Picking a crystal by effective hole mass from among crystals of four elements

Among 12 crystals of four elements, we are looking for one with an effective hole mass of 0.947 mₑ, within 0.040 mₑ. We compute the effective hole mass for one crystal after another, using r2SCAN in GPAW. Each candidate's band gap is already known from earlier calculations, and the table collects them:

\begin{tabular}{lrr}
\hline
candidate & structure & band gap (eV) \\
\hline
Ba3MgNb2O9 & P-3m1 & 3.274 \\
KAs4IO6 & P6/mmm & 2.992 \\
AlGa5Sb4As2 & C2 & 0.698 \\
ZnBiAsSe & R3m & 0.423 \\
TlPbI2Br & Pmmm & 1.242 \\
Al3GaSb2As2 & Cmm2 & 0.793 \\
Rb2AgSbCl6 & Fm-3m & 1.565 \\
Y2Sc3Al3N8 & Cm & 1.286 \\
Tl2AgBiCl6 & Fm-3m & 2.050 \\
ZrHfPb2O6 & I4mm & 2.609 \\
AlInAg2Te4 & I-4 & 1.055 \\
Mg2TiSiO6 & R3 & 3.920 \\
\hline
\end{tabular}

Earlier results give a useful rule for crystals of four elements: where the band gap is larger, the effective hole mass is mostly larger as well. We let this guide the choice. We begin with ZnBiAsSe. The calculation gives 0.305 mₑ. As the result falls short of the target, Tl2AgBiCl6, with a larger band gap of 2.050 eV, is calculated next and gives 0.416 mₑ. With the value below the target, Ba3MgNb2O9 is tried next for its larger band gap of 3.274 eV. The result is 1.255 mₑ. A straight line through the last two results puts the target at a band gap of about 2.825 eV. Of the crystals left, KAs4IO6 comes closest with 2.992 eV, and it gives 0.945 mₑ. That matches the target of 0.947 mₑ, and we can stop after four runs.